The aim is to find, among 17 crystals of space group P6_3mc, a crystal whose longitudinal speed of sound is 4.1 km/s to within 0.2 km/s. Candidates are calculated one after another using PET-OMat-S in UPET 0.3.1. Known values of mean atomic mass for the candidates are listed in the following table.

```
candidate   mean atomic mass (u)
AlGaInSb3                     96
SiPb3                        162
LiYGe                         56
Ga4SbP3                       62
TiCrAlC                       35
AlGaInP3                      51
TaGaC2                        69
Cs3K3ZnSe4                    82
Ga4SbN3                       55
ScGa2N3                       38
LuScOs4                      163
Na6ZnSe3S                     43
TiGeC2                        36
NbGaC2                        47
LiFeN                         26
CdS                           72
ZrTiRe4                      147
```

The selection is guided by a trend seen in earlier results for crystals of space group P6_3mc: those with a higher mean atomic mass tend to have a lower longitudinal speed of sound. The search starts with TaGaC2, and the result is 5.2 km/s. The last value being too high, AlGaInSb3 follows, with a higher mean atomic mass of 96 u. It returns 3.8 km/s. Drawing a straight line through the last two points gives a mean atomic mass of approximately 90 u. Among the candidates not yet calculated, Cs3K3ZnSe4 (82 u) is nearest, and it gives 2.6 km/s. For Cs3K3ZnSe4, the result departs from the target despite the trend, which indicates that factors other than mean atomic mass play a part. The search goes on. Being too low, the last result points to a lower mean atomic mass. CdS, with 72 u, is calculated next and gives 4.1 km/s. With this result inside the tolerance, the crystal is identified and the search stops.